Goal for AgIrWMo (Pmm2): find the strain along [100] under uniaxial stress that gives a Fermi velocity of 4.127 ×10⁵ m/s, to within 0.010 ×10⁵ m/s. Runs are done in VASP at the LDA level. We can set up runs at -1.6, -0.8, 0, +0.8 and +1.6 % and at no other setting.

The first setting tried is 0 %, which gives 4.027 ×10⁵ m/s. The value is below the target. To learn the direction, +1.6 % is tried next and gives 3.930 ×10⁵ m/s. On a linear estimate the target lies at about −1.65 %. The closest setting that can be run is −1.6 %: 4.121 ×10⁵ m/s. That is within the tolerance of the target, so the search stops here.